Using GPAW with HSE06@PBE, runs at several values of the thickness of a film with (11-20) faces are made until the minimum direct gap of ZnCdSe2 (P3m1) is within 0.030 eV of 2.415 eV. Before these calculations, all structures had been relaxed with r2SCAN. Runs are available only at the following settings: 6.2, 8.2, 10.3 and 12.4 Å.

Starting at 12.4 Å, the calculation gives 2.267 eV. A first run at the edge of the range gave too low a value. There is nothing further out to try, so the search moves inward to 10.3 Å, which yields 2.395 eV. That is within the tolerance of the target, so the search ends after two runs in total.